The task is to find, among 13 crystals that contain silicon, a crystal whose elastic constant C12 is 32 GPa within 4 GPa. Calculations with PET-OMAD-S in UPET 0.3.1 treat one candidate after another.

Earlier calculations give the formation energy of each candidate:

```
candidate    structure  formation energy (eV/atom)
Si3Ge3N8            P3                       −0.72
SiSn2Pb5           R3m                        0.26
TaWMo2Si8        I-4m2                       −0.53
VW4Si10         I4/mmm                       −0.46
Nb2SiC           P-6m2                       −0.41
GaSi       zinc blende                        0.32
ZrSiGeC           P3m1                       −0.11
Si2Ge3Pb         I-4m2                        0.16
SrSi2           P4_132                       −0.42
Zr3Si3N8           P-6                       −1.21
LaSiGe        P6_3/mmc                       −0.64
ScCu2Si2        I4/mmm                       −0.57
SrCu2Si2        I4/mmm                       −0.40
```

Previous work on crystals that contain silicon shows that their formation energies and elastic constants C12 mostly move in opposite directions, which guides the selection.

For SiSn2Pb5, calculated first, the result is 25 GPa.

To raise the result, we choose Si2Ge3Pb, whose formation energy of 0.16 eV/atom is lower. The calculation gives 35 GPa.

With a value this close to the target of 32 GPa, this crystal is the answer, found after two runs.